The question here is which of 12 crystals that contain phosphorus has a density of 3.4 g/cm³, within 0.2 g/cm³. We calculate the density one candidate at a time, with PBEsol in Quantum ESPRESSO.

To guide the choice, here is the known mean atomic mass of each candidate.

| candidate | mean atomic mass (u) |
|---|---|
| Zr2Hf4P5C (Cm) | 89 |
| AlGaSbP (P222_1) | 62 |
| Al3InAsP3 (Pmm2) | 45 |
| CaCoNiP2 (I-4m2) | 44 |
| In3SbP2 (I-4m2) | 88 |
| BaMg2AsP (P3m1) | 58 |
| Na9SbP2 (Immm) | 33 |
| Hf4Si4P2ICl (I4mm) | 88 |
| AlGaAsP (P3m1) | 51 |
| Al5As4P (R3m) | 47 |
| Al2AsP (Pmn2_1) | 40 |
| TaNb2P3 (P-3m1) | 77 |

For crystals that contain phosphorus, earlier calculations suggest that mean atomic mass and density tend to rise together. The choice of the next candidate follows this trend.

To begin, we calculate Hf4Si4P2ICl and obtain 8.2 g/cm³. The result is above the target. Next is Al3InAsP3, whose mean atomic mass is lower at 45 u, and it comes out at 3.4 g/cm³. This crystal meets the target within the tolerance. The search took two runs in total.